A target density among crystals of space group C2/m

Here's a search through 12 crystals of space group C2/m for a density of 4.16 g/cm³ (tolerance 0.10 g/cm³). Each density is a SevenNet-l3i5 calculation in SevenNet, done one candidate at a time. Here are the candidates with their known mean atomic mass:

| candidate | mean atomic mass (u) |
|---|---|
| Li2CdGeO4 | 32.86 |
| Ba2BiSbO6 | 70.14 |
| Mg2GeSnO6 | 33.59 |
| Ca2TiTeO6 | 35.16 |
| HfNb3O8 | 48.77 |
| ScInCu2O4 | 43.86 |
| NbAlO4 | 30.65 |
| Cr2Mo2C3 | 47.42 |
| TaVO5 | 44.56 |
| Pb2SO5 | 65.81 |
| NiCuAu2Sn4 | 123.88 |
| Zr3Hf2S10 | 63.42 |

For crystals of space group C2/m, earlier results suggest that those with a higher mean atomic mass mostly have a higher density too. That helps narrow down which candidate to try.

The first calculation is for Pb2SO5. It gives 6.61 g/cm³. That's too high, so next is a crystal with a lower mean atomic mass: Li2CdGeO4, at 32.86 u. It gives 5.06 g/cm³. Since the result is above the target, I picked a crystal with a lower mean atomic mass, NbAlO4 with 30.65 u, and got 4.16 g/cm³. This crystal fits 4.16 g/cm³, which means the search is over after three runs.